Using optB86b-vdW in VASP, I calculate the elastic constant C12 of 16 crystals that contain aluminium one at a time until one gives 62.4 GPa within 7.0 GPa. From earlier calculations, I already have the volume per atom for every candidate:

| candidate | volume per atom (Å³) |
|---|---|
| AlRh7 (Fm-3m) | 13.701 |
| AlIr7 (Fm-3m) | 14.274 |
| AlN (rock salt) | 8.344 |
| AlP (zinc blende) | 20.670 |
| Sc2AlN3 (P-3m1) | 10.357 |
| AlAs (zinc blende) | 23.259 |
| Sc4Al3Ru (Im-3m) | 18.246 |
| Al2Ru (antifluorite) | 16.634 |
| Al2RhOs (Heusler) | 13.471 |
| AlCo (CsCl type) | 11.397 |
| ScAl3 (Cu3Au type) | 17.111 |
| AlN (zinc blende) | 10.569 |
| AlPt7 (Fm-3m) | 15.164 |
| LiAl (Fd-3m) | 16.060 |
| Al2Ni (antifluorite) | 15.092 |
| Al2Cu (antifluorite) | 15.928 |

My choice was guided by earlier results for crystals that contain aluminium. In these, a larger volume per atom mostly comes with a lower elastic constant C12.

1. For AlRh7, the first candidate, I get 193.3 GPa.
2. Too high, so next comes AlP with a larger volume per atom of 20.670 Å³, giving 64.2 GPa.

It matches the target of 62.4 GPa, so the search ends with this crystal.